Finding the share of Se replaced by S that gives CdSe (wurtzite) a chosen volume per atom

For CdSe (wurtzite), we look for the share of Se replaced by S that gives a volume per atom of 24.849 Å³ within 0.200 Å³. The volume per atom is calculated with PET-OMAD-S, using UPET. For this question, the set of allowed settings is fixed: 0, 25, 50, 75 and 100 %.

Starting at 25 %, the calculation gives 27.269 Å³. The value is above the target. With only one run we cannot tell which way to move, so we try 50 %. The result is 26.395 Å³. The linear estimate from the last two runs is about 94 %. At 100 %, the nearest available setting, the result is 24.753 Å³. This result is within the tolerance, and the search ends after three runs.

For reference, the runs described so far are given below in the order of calculation.

\begin{tabular}{lr}
\hline
share replaced (\%) & volume per atom (Å³) \\
\hline
25 & 27.269 \\
50 & 26.395 \\
100 & 24.753 \\
\hline
\end{tabular}